Finding the right pressure for a chosen lattice parameter a in In2Ge2O7 (Fd-3m)

At which pressure does the lattice parameter a of In2Ge2O7 (Fd-3m) reach 9.6502 Å, give or take 0.0040 Å? Calculations with r2SCAN+D3(BJ) in VASP can answer that. The choice is limited to the settings that can actually be calculated, namely 0, 2, 4 and 6 GPa.

The search opens at 0 GPa, with a result of 9.7297 Å.

Physics gives a clear hint here, since pressure usually shortens the lattice parameters. As the value so far is too high, the next step is 2 GPa, which yields 9.7022 Å.

Drawing a straight line through the last two results puts the target near 5.8 GPa. We take 6 GPa, the closest setting on offer, and get 9.6503 Å.

That is close enough, and the search ends.